**Screening crystals of space group P3m1 by shear modulus**

Among 15 crystals of space group P3m1, which has a shear modulus of 113.54 GPa? We accept a deviation of 5.00 GPa. The shear modulus comes from PET-OMat-S calculations in UPET, one candidate at a time. We already know the mean nearest-neighbour distances from earlier calculations. They are:

| candidate | mean nearest-neighbour distance (Å) |
|---|---|
| Mg3Zn2CdSe6 | 2.55 |
| HgSnN2 | 2.13 |
| Al2InBi3 | 2.82 |
| CoNiPd2 | 2.53 |
| Zn2BeSeS2 | 2.29 |
| TiCoNiSi6 | 2.34 |
| ScGa2N3 | 1.99 |
| Co2AgIr | 2.53 |
| InAuPd2 | 2.78 |
| TaV2SiC2 | 2.17 |
| TaSi3C4 | 1.93 |
| Be3HgTe2S2 | 2.29 |
| Cd5HgSe4S2 | 2.64 |
| Mg4Te2SeS | 2.62 |
| SiC2 | 1.72 |

Among crystals of space group P3m1, those with a larger mean nearest-neighbour distance mostly have a lower shear modulus, according to earlier results. The search follows this.

Cd5HgSe4S2 is tried first. Its shear modulus is 15.45 GPa. The value is too low. Next comes ScGa2N3, whose mean nearest-neighbour distance is smaller, at 1.99 Å. It gives 68.65 GPa. That is too low. So we take a crystal with a smaller mean nearest-neighbour distance: SiC2, at 1.72 Å. It gives 198.84 GPa. A linear estimate from the last two points gives a mean nearest-neighbour distance of about 1.90 Å. Of those left, TaSi3C4 comes nearest, with 1.93 Å. It gives 114.09 GPa. This is the crystal we looked for.